Here the aim is to adjust the biaxial strain in the (001) plane until the in-plane stress of Ba2TiSnO6 (Fm-3m) comes within 0.500 GPa of 2.088 GPa. Each run is a calculation with rigid-ion Morse in LAMMPS. Only the settings -2, -1, +1 and +2 % are available for the calculations.

To begin with, we try −2 %, and the result is −5.377 GPa. The current value is too low. From physics we expect the following: more stretching needs more tensile stress. Following this, we continue with +1 % and obtain 2.301 GPa. This lies within the tolerance, and we stop the search at this point.